Locating a crystal with a set minimum direct gap among crystals that contain gallium

Of 11 crystals that contain gallium, which reaches a minimum direct gap of 0.9 eV, within 0.1 eV? Calculations with r2SCAN+rVV10 in VASP answer this, one candidate at a time. The crystal structures had been relaxed with r2SCAN+D3(BJ) before these calculations. The mean atomic mass of each candidate is already known:

| candidate | structure | mean atomic mass (u) |
|---|---|---|
| Ga5InS6 | Cm | 54.65 |
| Al3Ga5Se8 | P3m1 | 66.33 |
| Ga3In5Se5S3 | Pm | 79.64 |
| Ga5InSe6 | Cm | 78.11 |
| GaTe | R3m | 98.66 |
| GaTlS2 | P-6m2 | 84.56 |
| Ga5InTe6 | Cm | 102.42 |
| NbGaSe2S2 | Pm | 64.12 |
| GaInS2 | P-6m2 | 62.17 |
| Ga4In4Se7S | P3m1 | 82.69 |
| GaInS3 | Cmc2_1 | 56.14 |

The choice is guided by earlier results for crystals that contain gallium: a higher mean atomic mass usually comes with a smaller minimum direct gap.

The first candidate is Ga5InS6, with a minimum direct gap of 2.0 eV. This is too high, so the next candidate has a higher mean atomic mass: GaTlS2, with 84.56 u. It gives 0.7 eV. The last two results, joined by a straight line, suggest a mean atomic mass of about 79.96 u. The nearest candidate still available is Ga3In5Se5S3 at 79.64 u. It gives 1.1 eV. Drawing a straight line through the two most recent results points to a mean atomic mass of roughly 82.10 u. Among the candidates left, Ga4In4Se7S lies closest, at 82.69 u, and its calculation returned 0.9 eV. That is close enough to the target, and this crystal is the one looked for.